At which share of Cd replaced by In does the lattice parameter a of Cd4Se3S (Pm-3m) reach 5.685 Å, within 0.002 Å? I answer this with PBE calculations in Quantum ESPRESSO. The workflow only runs at a fixed set of settings, so I can choose among 0, 6.25, 12.5 and 25 % and no other values.

Starting at 25 %, I get 5.710 Å.

Because the first run, at the end of the range, gave a value that was too high, I could only move in one direction. I chose 6.25 % and obtained 5.682 Å.

Since the target falls between the values at 6.25 % and 25 %, I try 12.5 % next and get 5.690 Å.

No setting meets the target. Settings 6.25 % and 12.5 % are neighbours, and 5.685 Å falls between their results, yet both miss by more than the tolerance. I report 6.25 % as the closest, at 5.682 Å, and note that linear interpolation puts the target near 8.6 %.